# Search over share of S replaced by Se for a target band gap in SrS (rock salt)

Goal: find the share of S replaced by Se at which the band gap of SrS (rock salt) reaches 2.525 eV, within 0.010 eV. We run PBE calculations in Quantum ESPRESSO. The only settings we can calculate are 0, 25, 50, 75 and 100 %.

The run at 100 % gives 2.253 eV.

The first run sits at an end of the available settings and comes out too low. That leaves settings on one side only. Next is 50 %, which gives 2.368 eV.

The value moves toward the target but does not reach it, so we go further to 25 %: 2.447 eV.

From the last two runs a straight line gives roughly 0 %. We take 0 % as the nearest setting. Result: 2.526 eV.

The run at 0 % gives 2.526 eV, which meets the target of 2.525 eV. The search takes four runs.